**Which share of In replaced by Al gives GaIn2Sb3 (Cc) the wanted lattice parameter c**

Target: a lattice parameter c of 8.5770 Å ± 0.0200 Å for GaIn2Sb3 (Cc), by adjusting the share of In replaced by Al. Calculations: PBE, VASP 6.6.1. Runs are restricted to 0, 25, 50, 75 and 100 %, and no other settings can be requested.

A first run at 75 % yields 8.5416 Å.

The result lies below the target. To find the direction, a second run at 50 % follows, giving 8.6287 Å. The closest result is 8.5416 Å for 75 %, which is still outside the tolerance. Its neighbour setting gives a result on the other side of 8.5770 Å, so the target lies between 50 % and 75 %. A straight line through both results crosses the target at about 65 %.